## Crystals of three elements: selection by band gap

Which of 16 crystals of three elements has a band gap of 0.67 eV, within 0.10 eV? To answer this, the band gap is computed with PBE+D3, using Quantum ESPRESSO 7.5, for one candidate at a time. All structures had first been relaxed using PBEsol, and these calculations start from the relaxed geometries.

Each candidate's mean atomic mass is known beforehand and appears in the following table.

| candidate | mean atomic mass (u) |
|---|---|
| Sb3Se2S (P-3m1) | 92.55 |
| MgZn2O3 (Imm2) | 33.84 |
| LiInTe2 (R-3m) | 94.24 |
| GaAlAs2 (P-4m2) | 61.64 |
| GaInSb2 (P-4m2) | 107.02 |
| InCuTe2 (R-3m) | 108.39 |
| Ga2BiAs (R3m) | 105.84 |
| Cd2TeSe (P3m1) | 107.85 |
| LiBiF6 (R-3) | 41.24 |
| Zn4Te3Se (Amm2) | 90.41 |
| Na2Be3S4 (P-6m2) | 22.36 |
| ZnCdSe2 (P3m1) | 83.93 |
| Li5AsO (F-43m) | 17.95 |
| Ba2CuSe3 (P-6) | 95.85 |
| Si2SnC3 (Cmc2_1) | 35.15 |
| GaInSb2 (P3m1) | 107.02 |

Earlier results for crystals of three elements indicate that the mean atomic mass and the band gap mostly move in opposite directions. Candidates with a higher mean atomic mass are therefore expected to have a smaller band gap.

1. For the first candidate, LiInTe2, the calculated band gap is 0.00 eV.
2. Since the result is below the target, a crystal with a lower mean atomic mass is chosen next. This is GaAlAs2, whose mean atomic mass is 61.64 u, and its result is 1.09 eV.
3. A straight line through the last two results places the target at a mean atomic mass of about 74.20 u. Of the remaining candidates, ZnCdSe2 comes nearest, with 83.93 u, and it gives 0.71 eV.

That result is within the tolerance, so this is the crystal that was sought.